For GaAlAs2 (P-4m2), the aim is a mean nearest-neighbour distance of 2.4381 Å within 0.0001 Å, reached by varying the strain along [100] under uniaxial stress. The runs use LDA in VASP. Runs can be carried out at -1, -0.5, 0, +0.5 and +1 %, and at no other setting.

At -1 %, the initial run gives 2.4303 Å. The value obtained so far is too low. Since stretching a crystal usually moves its atoms apart, the next run uses 0 %, which gives 2.4369 Å. Because the previous step fell short, the setting is advanced to +0.5 %. The result is 2.4381 Å. This satisfies the tolerance, which concludes the search.